Goal: find the biaxial strain in the (0001) plane at which AlGaIn2O6 (R3) has a density of 6.281 g/cm³, within 0.010 g/cm³. We use PBE calculations in VASP 6.6.1. Values are available at -1.6, -0.8, 0, +0.8 and +1.6 %. Other settings have no entries.

Run 1 is at 0 %. The result is 6.226 g/cm³. The last value was too low. It is known that stretching a crystal usually lowers its density. The next run therefore uses −0.8 %, and the result is 6.286 g/cm³.

This matches the target of 6.281 g/cm³ within the tolerance. The search stops after two runs. For exactly 6.281 g/cm³, interpolation between the runs gives about −0.733 %.